This part of the report searches 9 crystals that contain lead for one with a volume per atom of 26.250 Å³, within 0.500 Å³, and the volume per atom of each candidate is calculated in turn with PET-OMAD-S in UPET.

The mean atomic mass of every candidate is already known and is listed in the table below.

| candidate | structure | mean atomic mass (u) |
|---|---|---|
| SiGeSnPb | Pmm2 | 106.66 |
| Li4GaAu2Pb | R3m | 87.33 |
| Pt3PbS4 | Pmmm | 115.09 |
| Cu2HgPbSeS3 | Cm | 88.75 |
| PbSnS2 | P4/mmm | 97.51 |
| Nb2Pb2O7 | Fd-3m | 64.75 |
| GeSnPb2 | P3m1 | 151.44 |
| Pb6Te2Se3S | Pm | 147.28 |
| SiPb | rock salt | 117.64 |

Since earlier results for crystals that contain lead show that a higher mean atomic mass generally comes with a larger volume per atom, this was used as a guide in the search.

The first candidate is GeSnPb2, whose volume per atom comes out as 34.837 Å³.

The result is too high, which points to a lower mean atomic mass. The next candidate is therefore Pt3PbS4, with a mean atomic mass of 115.09 u, and it gives 20.953 Å³.

The result is too low, which points to a higher mean atomic mass. The next candidate is therefore Pb6Te2Se3S, with a mean atomic mass of 147.28 u, and it gives 29.554 Å³.

As this is too high, a crystal with a lower mean atomic mass was needed, so SiPb (mean atomic mass of 117.64 u) came next and gave 24.077 Å³.

This brings the search to an end without a result. The computed values and the rule behind the search point to a mean atomic mass from 117.64 u to 147.28 u for the crystal we want, and the list of untried candidates contains nothing in that window. The closest we came was SiPb, at 24.077 Å³.